We wish to know the strain along [100] under uniaxial stress at which the minimum direct gap of SiO2 (rutile) comes to 5.04 eV, give or take 0.01 eV. Calculations with PBE, carried out in VASP, will settle the question. The calculations can be carried out only at the following settings: -1, -0.5, 0, +0.5 and +1 %.

A first calculation at 0 % yields 5.01 eV. Since the result is too low and its trend is not yet known, a second calculation is carried out at −0.5 %, giving 5.04 eV. This lies within the tolerance, so we are finished after two runs.